Among 13 crystals with the rock-salt structure, one with an entropy at 298 K of 15.63 J/(K·mol of atoms), within 1.00 J/(K·mol of atoms), is sought. Calculations with PBEsol in VASP are run one candidate at a time. Earlier calculations report the mean nearest-neighbour distance for all candidates. The values are collected in the following table.

| candidate | mean nearest-neighbour distance (Å) |
|---|---|
| LaBi | 3.28 |
| ScAs | 2.71 |
| LaAs | 3.06 |
| NiH | 1.84 |
| InTe | 3.08 |
| HfN | 2.25 |
| YP | 2.80 |
| LaSb | 3.23 |
| MgSe | 2.72 |
| ScN | 2.24 |
| HfB | 2.40 |
| LaP | 2.99 |
| PbSe | 3.05 |

We choose candidates using a trend in earlier results for crystals with the rock-salt structure. In these, the entropy at 298 K is mostly higher when the mean nearest-neighbour distance is larger. For LaBi, the first candidate, the calculated entropy at 298 K is 47.30 J/(K·mol of atoms). This is too high, so the next candidate has a smaller mean nearest-neighbour distance: ScN, with 2.24 Å. It gives 14.96 J/(K·mol of atoms). The value fits the target within the tolerance. The search ends after two runs.